For Ge3N4 (Fd-3m), the share of Ge replaced by Si is varied until the electronic permittivity comes to 5.6, within 0.1. The calculations use PBE in VASP 6.6.1. Only the settings 0, 16.7, 50, 83.3 and 100 % are available for runs.

At 100 %, the result is 5.3. The value from the first run, taken at a range limit, is under the target. The search continues on the one open side with 83.3 %, which gives 5.6. This matches the target within tolerance. Two runs in total.